Here is how I looked for the share of W replaced by Mo that brings the lattice parameter a of ReW3 (Pm-3n) to 5.058 Å, within 0.002 Å. All runs used RPBE in SIESTA. Runs are possible at 0, 33.3, 83.3 and 100 % and at no setting in between.

Starting at 0 %, the calculation gave 5.064 Å. After the first result came back too high at an end of the range, the search could only go one way. 83.3 % was next in line and returned 5.043 Å. A linear estimate from the last two runs gives about 24 %. Running at 33.3 %, the nearest setting available, gave 5.055 Å. Neither of the adjacent settings 0 % and 33.3 % gets within the tolerance, although 5.058 Å lies between what they give. The best of them is 33.3 %, with 5.055 Å. By linear interpolation the target would be reached at about 22 %, which is not one of the available settings.